The task is to find, among 11 crystals of space group P4/mmm, one whose Young's modulus is 112.41 GPa to within 6.00 GPa. Each candidate is calculated in turn with MACE-MPA-0 in MACE 0.3.16.

The table below lists the mean nearest-neighbour distance for each candidate, taken from earlier calculations.

| candidate | mean nearest-neighbour distance (Å) |
|---|---|
| Mn3Al5Ag2 | 2.66 |
| Ba2TiSnO6 | 2.20 |
| InNiCuAg | 2.70 |
| Al4NiCu | 2.48 |
| LaV2AgO6 | 2.10 |
| KLaV2O6 | 2.10 |
| CsGaRe2O6 | 2.02 |
| Ti3NbN4 | 2.11 |
| YPtSn2 | 3.14 |
| CaRu2PbO6 | 2.14 |
| KLaCr2O6 | 2.10 |

Since earlier results for crystals of space group P4/mmm show the Young's modulus mostly falling as the mean nearest-neighbour distance rises, we choose candidates with this in mind.

A calculation for Ba2TiSnO6 comes first and yields 224.92 GPa. Too high. We therefore choose InNiCuAg, whose mean nearest-neighbour distance is larger (2.70 Å), and find 78.64 GPa. Drawing a straight line through the last two points, we expect the target near a mean nearest-neighbour distance of 2.58 Å. The closest remaining candidate is Mn3Al5Ag2, at 2.66 Å, which yields 112.66 GPa. This crystal meets the requirement, and we stop here after three runs.